The task: find, among 8 crystals that contain potassium, a crystal whose maximum zone-centre phonon frequency without LO shift equals 152 cm⁻¹ to within 20 cm⁻¹. r2SCAN+rVV10 calculations in the unnamed code handle one candidate at a time. The candidates and their known mean atomic masses:

```
candidate	mean atomic mass (u)
RbKAl2F8 (Cmmm)	27.54
RbKAl2Br8 (Cmmm)	68.15
K5AgS3 (P-62m)	44.39
RbKAl2Cl8 (Cmmm)	38.51
K2BrCl (P4/mmm)	48.39
RbKAl2H8 (Cmmm)	15.55
K5AgSe3 (P-62m)	60.03
K5AgTe3 (P-62m)	76.24
```

Earlier results on crystals that contain potassium guide the search. In that group, crystals whose mean atomic mass is higher mostly have a lower maximum zone-centre phonon frequency without LO shift.

The search begins with RbKAl2Cl8 and obtains 406 cm⁻¹. That is too high, so we take a crystal with a higher mean atomic mass: K2BrCl, with 48.39 u. It gives 156 cm⁻¹. The result satisfies the target 152 cm⁻¹, so the search ends here. It takes two runs.